## Determination of the biaxial strain in the (001) plane that yields a target minimum direct gap in BaSnO3 (cubic perovskite)

At which biaxial strain in the (001) plane does the minimum direct gap of BaSnO3 (cubic perovskite) attain 1.66 eV, within a tolerance of 0.02 eV? This question is addressed by WC calculations in GPAW 26.7.0. Runs could be performed exclusively at -3, -2, -1 and 0 %, and no intermediate settings were considered.

An initial calculation at 0 % yields 1.34 eV. A result that is too low at the outermost setting leaves only one direction open. The subsequent run therefore used -1 %, for which the value was 1.50 eV. The straight line through the preceding two runs meets the target at roughly -2.0 %. At the nearest available setting, -2 %, the result is 1.66 eV. The value thus meets the target of 1.66 eV within the stated tolerance, and the search ends here after three runs.

A summary of all runs, arranged in the order in which they were made, is provided below.

| strain (%) | minimum direct gap (eV) |
|---|---|
| 0 | 1.34 |
| -1 | 1.50 |
| -2 | 1.66 |